This section searches 10 crystals of space group C2 that contain oxygen for one with a shear modulus of 23 GPa within 2 GPa. Each candidate's shear modulus is calculated in turn with SevenNet-0, using SevenNet.

The candidates and their formation energy, as obtained in earlier calculations, are tabulated below.

| candidate | formation energy (eV/atom) |
|---|---|
| Si2GeSnO8 | −2.16 |
| LaLuSi2O7 | −3.28 |
| LiAlSiGeO6 | −2.47 |
| SiGe2SnO8 | −1.88 |
| LaLuTa2O8 | −3.29 |
| TaNbAg2O6 | −1.92 |
| MgZn3Cd2O6 | −1.50 |
| Li2Ga2TeO3 | −1.57 |
| LuYSi2O7 | −3.29 |
| LiScBi2O7 | −1.53 |

Among crystals of space group C2 that contain oxygen, a higher formation energy has mostly gone with a lower shear modulus in earlier results. This trend is used to choose which candidate to try. The search starts with TaNbAg2O6, which gives 16 GPa. The value falls short of the target, so the next candidate should have a lower formation energy. Si2GeSnO8, at −2.16 eV/atom, gives 24 GPa. This crystal is therefore the one being looked for.